Aim: find the share of B replaced by Ga at which BN (P-6m2) has a band gap of 4.590 eV (tolerance 0.200 eV). Method: HSE06, run in VASP 6.6.1. Geometries: taken from a prior relaxation with r2SCAN+rVV10. Only 0, 33.3, 66.7, 83.3 and 100 % can be run, and nothing else is available.

The first calculation, at 83.3 %, comes out at 3.090 eV.

Too low so far, and one run does not show which way to move. Second run at 100 %: 2.599 eV.

The last two runs, joined by a straight line, meet the target at roughly 32 %. Using 33.3 %, the nearest available, gives 4.480 eV.

That meets the target of 4.590 eV within tolerance. No further runs needed.

For reference, the full list of runs, in the sequence they were done:

```json
[
  {"share replaced (%)": 83.3, "band gap (eV)": 3.090},
  {"share replaced (%)": 100, "band gap (eV)": 2.599},
  {"share replaced (%)": 33.3, "band gap (eV)": 4.480}
]
```